The aim is to find the strain along [001] under uniaxial stress at which the density of Si3SnC4 (Amm2) reaches 4.364 g/cm³, to within 0.005 g/cm³. Calculations with PBE in Quantum ESPRESSO 7.5 are used for this. Only the following settings can be calculated: 0, +1.5, +3 and +4.5 %.

At 0 %, the first result is 4.393 g/cm³. +3 % is chosen next because the value is too high and stretching a crystal usually lowers its density. It gives 4.329 g/cm³. Drawing a straight line through the last two results gives about +1.4 %, so the next run is at +1.5 %, the nearest setting. It gives 4.362 g/cm³. That meets the target of 4.364 g/cm³ within the tolerance, and the search stops after three runs.